Which crystal should we pick? The candidates are 11 crystals of space group P4/mmm that contain oxygen. The goal is a density of 7.47 g/cm³, within 0.10 g/cm³. We compute the density of each candidate separately, with MACE-MPA-0 in MACE.

Below is the known mean atomic mass of each candidate.

| candidate | mean atomic mass (u) |
|---|---|
| EuZrSO2 | 61.4 |
| NaLaRu2O6 | 46.0 |
| LuYTi2O6 | 45.6 |
| Ba3TaSn2O9 | 65.0 |
| Sr2VBiO6 | 53.1 |
| WMoTe2O12 | 45.4 |
| KHf2BiO6 | 70.1 |
| MgSn2PbO6 | 56.5 |
| KScTi2O6 | 27.6 |
| MgSc2GeO6 | 28.3 |
| Ba2SnPbO6 | 69.7 |

We can use a trend seen in crystals of space group P4/mmm that contain oxygen. Those with a higher mean atomic mass mostly have a higher density.

We start with NaLaRu2O6. The result is 6.11 g/cm³.

To bring the value up, the next candidate has a higher mean atomic mass: EuZrSO2 (61.4 u). The result is 5.66 g/cm³.

The result for EuZrSO2 moved away from the target. This goes against the rule of thumb. So the mean atomic mass is not all that counts. We carry on. Since the value is too low, a crystal with a higher mean atomic mass is chosen next. This is KHf2BiO6, with 70.1 u, and it gives 8.27 g/cm³.

A linear estimate from the last two results points to a mean atomic mass near 67.4 u. The closest remaining candidate is Ba2SnPbO6, with 69.7 u. Its result is 7.44 g/cm³.

So this is the crystal that matches the target of 7.47 g/cm³. The search ends.